### Solving for thickness of a film with (10-10) faces at a prescribed minimum direct gap of GaP (wurtzite)

The thickness of a film with (10-10) faces is sought at which the minimum direct gap of GaP (wurtzite) comes to 1.613 eV, within 0.009 eV. The minimum direct gap is calculated with revPBE in GPAW 26.7.0. Before these calculations, the structures had been relaxed with PBE. Only the settings 6.7, 10.1, 13.5 and 16.8 Å are available for calculation.

The first run is at 13.5 Å and gives 1.643 eV. The value is too high. One run does not give the direction, so a second run follows at 16.8 Å: 1.611 eV. The result lies within the tolerance around the target 1.613 eV. The search stops after two runs.